Setting the band gap of AlN (wurtzite) by variation of pressure

For AlN (wurtzite), the pressure is varied until the band gap comes to 4.233 eV within 0.020 eV. Method: PBE, program: VASP 6.6.1. Calculations can be carried out at 0, 2, 4 and 8 GPa and at no other settings.

Starting at 0 GPa, a value of 4.061 eV is found. The first run was made at an end of the available range and gave a value that was too low, so only settings on one side remain. 4 GPa was run next and gave 4.227 eV. This meets the target of 4.233 eV within the tolerance. No further runs were made.